## Tuning the mean nearest-neighbour distance of Si3GeSn2C4 (R3m) by biaxial strain in the (001) plane

Runs with r2SCAN in the unnamed code search for the biaxial strain in the (001) plane that brings the mean nearest-neighbour distance of Si3GeSn2C4 (R3m) to 2.0343 Å, within 0.0020 Å. The available settings are 0, +1, +2 and +3 %, and nothing in between can be run.

A first calculation at 0 % returns 2.0101 Å. Current value: too low. It is known that stretching a crystal usually moves its atoms apart. Accordingly, +1 % comes next and gives 2.0196 Å. A straight line through the last two runs reaches the target near +2.5 %. The nearest available setting is +3 %, which gives 2.0396 Å. From the last two runs, a linear estimate gives roughly +2.5 %. +2 % is the nearest setting on offer, and it yields 2.0294 Å. With +2 % and +3 % adjacent and the target of 2.0343 Å between their results, the search can go no further. Each misses the tolerance. The closer one is +2 %, giving 2.0294 Å. A line through both results meets the target at about +2.5 %.